For PdIr3SiGe (Pmma), the pressure is varied until the change in volume per atom is within 0.20 % of -1.20 %. The runs use PET-OMAD-S in UPET. No runs can be made at settings other than 3, 6, 9 and 12 GPa.

The search begins at 12 GPa, which gives -4.56 %.

Starting from an extreme setting gave a value that is too low. That leaves settings on one side only, and the next run, with 9 GPa, gives -3.54 %.

The linear estimate from the last two runs is about 2.1 GPa. The closest setting that can be run is 3 GPa, and it gives -1.26 %.

This is within the tolerance, and the search ends here.